Finding the strain along [001] under uniaxial stress that gives LaIrGe (I4_1md) the wanted transverse strain

Target for LaIrGe (I4_1md): a transverse strain of 0.6 %, within 0.1 %. I change the strain along [001] under uniaxial stress and calculate each setting with r2SCAN in VASP 6.6.1. The settings open to me are -1.6, -0.8, +0.8 and +1.6 %, and nothing else.

Run 1 at −0.8 %: 0.3 %. Result is too low. From physics, a crystal that is stretched in one direction usually shrinks across it. Next I ran −1.6 %, and it gave 0.7 %. This one is within tolerance: 0.7 % at −1.6 %, after two runs.